Finding the share of N replaced by S that gives SiGeN2O (P2_1) a chosen lattice parameter c

Using PBEsol in Quantum ESPRESSO 7.5, we look for the share of N replaced by S that gives SiGeN2O (P2_1) a lattice parameter c of 5.381 Å, within 0.020 Å. We are restricted to the settings 0, 8.33, 12.5 and 25 %, since these are the only ones for which calculations can be run.

Starting at 12.5 %, we find 5.680 Å.

The value is too high. Since one run alone does not show which way to go, we make a second at 0 %, which gives 5.388 Å.

The result meets the target of 5.381 Å within the tolerance, which ends the search after two runs.